### Search over uniaxial strain along x for a wanted volume per atom in CdIn2Te4 (I-4)

For CdIn2Te4 (I-4), find the uniaxial strain along x that gives a volume per atom of 35.5 Å³, within 0.1 Å³. Method PBEsol, program unnamed. Only 0, +0.75, +1.5, +2.25 and +3 % are available as settings.

Start at 0 %, giving 34.5 Å³. Stretching a crystal usually gives it more volume. With the value too low, this points to +0.75 %, which gives 34.7 Å³. The last two points, joined by a straight line, give about +3.75 %. Closest available is +3 %, giving 35.5 Å³. This is within tolerance, and the search ends after three runs.